At what share of Zr replaced by Ti does the mean nearest-neighbour distance of ZrC (rock salt) come to 2.21 Å, within 0.01 Å? To answer this, we carried out PET-OMAD-S calculations with UPET. Runs could be performed only at 0, 25, 50, 75 and 100 %.

The search begins at 100 %, with a result of 2.15 Å.

Because the first run was made at an extreme setting and its value came out too low, the search can move in one direction only. With 50 %, the result is 2.24 Å.

The linear estimate based on the last two runs is about 67 %. At 75 %, the nearest setting available, the result is 2.21 Å.

That result lies within the tolerance, so the search stops after three runs.

To make the procedure easier to follow, the runs described above are listed here in the order they were made.

| share replaced (%) | mean nearest-neighbour distance (Å) |
|---|---|
| 100 | 2.15 |
| 50 | 2.24 |
| 75 | 2.21 |